## KNiF3 (cubic perovskite): setting the lattice parameter a by means of the share of Ni replaced by Mg

A search was made for the share of Ni replaced by Mg at which the lattice parameter a of KNiF3 (cubic perovskite) equals 4.0323 Å to within 0.0010 Å, using PET-OMat-S+D3(BJ) as implemented in UPET. Calculations are available only at 0, 25, 50, 75 and 100 %, so the search is confined to these settings.

The search begins at 75 %, where the value is 4.0211 Å.

This is too low, and a single run does not show in which direction to move, so a second calculation is made at 50 %. It gives 4.0270 Å.

Drawing a straight line through the last two points suggests a setting of about 28 %. The calculation at 25 %, the nearest possible value, gives 4.0327 Å.

This is close enough to the target of 4.0323 Å, and the search ended after three runs.